The question is which of 8 crystals of three elements has an elastic constant C33 of 62 GPa. A tolerance of 6 GPa is allowed. Each candidate is calculated one at a time with optB88-vdW in VASP. From earlier calculations we have the following volumes per atom.

| candidate | volume per atom (Å³) |
|---|---|
| WSiGe (I4mm) | 14.8 |
| Pb2TeSe (R-3m) | 32.3 |
| Pb3SeS2 (P-3m1) | 27.7 |
| CuPd2Sn (P4/mmm) | 15.8 |
| Sn2TeSe (R-3m) | 30.2 |
| GaBP2 (P-4m2) | 15.9 |
| AuPd2Sn (P4/mmm) | 17.3 |
| GeCO4 (I-4) | 11.1 |

For crystals of three elements, volumes per atom and elastic constants C33 mostly move in opposite directions in earlier results. So a larger volume per atom points to a lower elastic constant C33. The choice follows this rule.

First candidate: AuPd2Sn, with an elastic constant C33 of 154 GPa. The value is too high. We choose Pb3SeS2, whose volume per atom is larger, at 27.7 Å³. It returns 80 GPa. The last two results define a straight line. It reaches the target at a volume per atom of roughly 30.2 Å³. The nearest candidate left is Sn2TeSe, at 30.2 Å³, which gives 68 GPa. This crystal is the one we were looking for. The search ends.